We search 9 crystals that contain vanadium for a density of 3.28 g/cm³, within 0.30 g/cm³, calculating one candidate at a time with PBE in the unnamed plane-wave code. The mean atomic mass is known for each crystal, and we list it below:

| candidate | structure | mean atomic mass (u) |
|---|---|---|
| Hf2TiVSi4 | Pmm2 | 71.02 |
| NaVH3O | P-1 | 15.49 |
| TaVN2 | Pmm2 | 64.98 |
| VMnO3 | R-3 | 30.78 |
| GdErV2O8 | I-4m2 | 46.20 |
| VMoO5 | I4mm | 32.41 |
| VSn2SbO6 | Amm2 | 50.61 |
| TaVO4 | P-4m2 | 49.31 |
| V2MnCoBi2 | R3m | 105.62 |

We lean on a trend from earlier results. In crystals that contain vanadium, the ones with a higher mean atomic mass mostly show a higher density, and that tells us where to look.

We try VSn2SbO6 first and find 4.67 g/cm³. Too high. We move to a lower mean atomic mass and take VMoO5, whose mean atomic mass is 32.41 u. It gives 3.23 g/cm³. Here we find it: this is the crystal we are after.